Search among crystals of space group P3m1 for a set effective hole mass

The task is to find an effective hole mass of 0.208 mₑ, within 0.010 mₑ, among 9 crystals of space group P3m1. Candidates are calculated one at a time using PBE in GPAW with local orbitals. Structures used here come from earlier relaxations with PBEsol.

Below is the band gap of each candidate, as obtained in earlier calculations.

| candidate | band gap (eV) |
|---|---|
| ScAlIn2As4 | 0.601 |
| SiSnC2 | 1.044 |
| AlGaBP3 | 0.957 |
| Mg3Zn2CdTe6 | 1.207 |
| MgZnSe2 | 1.690 |
| ZnCdTe2 | 0.837 |
| Mg3Zn2CdS6 | 1.993 |
| Mg3Zn2CdSe6 | 1.311 |
| Al2AsP | 1.734 |

Candidates are chosen using a trend seen in earlier results for crystals of space group P3m1. Those with a larger band gap mostly show a larger effective hole mass.

The calculation for Al2AsP, the first candidate, yields an effective hole mass of 0.335 mₑ. Too high. The next choice is Mg3Zn2CdSe6, whose band gap of 1.311 eV is smaller, and its result is 0.444 mₑ. Mg3Zn2CdSe6 did not follow the expected trend: its result lies further from the target. Other factors besides the band gap matter, and the search continues. Since the value is above the target, we turn to ScAlIn2As4, with a smaller band gap of 0.601 eV. It returns 0.208 mₑ. The result is close enough to 0.208 mₑ, and this crystal completes the search.